A lattice parameter a of 5.7686 Å is wanted, within 0.0300 Å. The candidates are 13 crystals with the cubic perovskite structure. Each is calculated in turn, with PBEsol in VASP.

For each candidate, the mean atomic mass is known in advance. The values are as follows.

| candidate | mean atomic mass (u) |
|---|---|
| LaFeS3 | 58.19 |
| KAgF3 | 40.79 |
| KCdF3 | 41.70 |
| KHgF3 | 59.34 |
| KZnF3 | 32.29 |
| CsSnBr3 | 98.27 |
| CsMnF3 | 48.97 |
| SrInH3 | 41.09 |
| KCrF3 | 29.62 |
| BaZrO3 | 55.31 |
| NdFeS3 | 59.25 |
| LuCuO3 | 57.30 |
| NdCrO3 | 48.85 |

For crystals with the cubic perovskite structure, earlier results indicate that mean atomic mass and lattice parameter a mostly rise together. The candidates are chosen with this in mind. First, KAgF3 is calculated. The result is 4.3038 Å. Too low a value is found. Next comes CsSnBr3, whose mean atomic mass is higher, at 98.27 u. The result is 5.7533 Å. This is the crystal that was looked for, and the search ends.